## Which pressure yields the wanted mean nearest-neighbour distance for InNi2 (P6_3/mmc)

Task: find the pressure at which the mean nearest-neighbour distance of InNi2 (P6_3/mmc) reaches 2.469 Å, within 0.002 Å. Calculations with r2SCAN in VASP 6.6.1 answer this. At 0, 2, 4, 6 and 8 GPa a run is possible, and at no other setting.

A first calculation at 0 GPa returns 2.508 Å. The value so far is too high. Since pressure usually brings the atoms closer together, the next setting is 2 GPa. It gives 2.497 Å.

The last two results, joined by a straight line, point to about 7.1 GPa. At 8 GPa, the closest setting, the value is 2.470 Å. This lies within the tolerance. Done in three runs.